Here the question is which crystal among 9 crystals with the Heusler structure reaches an elastic constant C12 of 39 GPa, within 2 GPa. We calculate the elastic constant C12 candidate by candidate with vdW-DF-C09 in SIESTA. The table below lists the mean nearest-neighbour distance of every candidate, taken from earlier calculations.

| candidate | mean nearest-neighbour distance (Å) |
|---|---|
| Cs2HgTe | 3.7467 |
| MgScAg2 | 2.8830 |
| Cs2HgSe | 3.6033 |
| LiMg2Ag | 2.8635 |
| Cs2HgS | 3.5364 |
| MgAlAg2 | 2.7999 |
| LiMg2Zn | 2.8410 |
| LiMg2Ga | 2.8807 |
| MgCdAg2 | 2.8612 |

We can guide the search with a trend seen in earlier results for crystals with the Heusler structure: where the mean nearest-neighbour distance is larger, the elastic constant C12 is mostly lower.

The first candidate is LiMg2Ga, and the calculation gives 34 GPa. Since we are below the target, the next candidate should have a smaller mean nearest-neighbour distance. We choose MgAlAg2, whose mean nearest-neighbour distance is 2.7999 Å, and get 82 GPa. From the last two results, a linear estimate gives a mean nearest-neighbour distance of roughly 2.8723 Å. Among the candidates left, LiMg2Ag is nearest with 2.8635 Å. The result is 40 GPa. This crystal is therefore the one we were looking for, and the search ends here.